**Locating a target value of elastic constant C33 among crystals of space group I4/mcm**

We sought, among 12 crystals of space group I4/mcm, a crystal with an elastic constant C33 of 163.45 GPa, within 10.00 GPa. The elastic constant C33 was calculated for one candidate at a time with PBEsol in VASP 6.6.1. Each candidate's volume per atom is already known from earlier calculations, and the values are tabulated as follows.

| candidate | volume per atom (Å³) |
|---|---|
| GaPt3 | 14.741 |
| Ti2Fe | 14.381 |
| KBrF4 | 17.632 |
| SrTiO3 | 11.804 |
| Ni2B | 8.489 |
| K3CdH5 | 18.174 |
| InAgI2 | 31.284 |
| Na2Zn | 25.842 |
| Cr2B | 9.117 |
| InTe | 30.617 |
| In2Rh | 19.549 |
| Ta2Si | 15.833 |

Earlier results for crystals of space group I4/mcm show that those with a larger volume per atom mostly have a lower elastic constant C33, and this trend was used to guide the choice of candidates. We began with Na2Zn, obtaining an elastic constant C33 of 59.20 GPa. This is too low, so a crystal with a smaller volume per atom was chosen next: In2Rh, with a volume per atom of 19.549 Å³. It gives 157.42 GPa. This crystal is therefore the one sought, and the search ends here.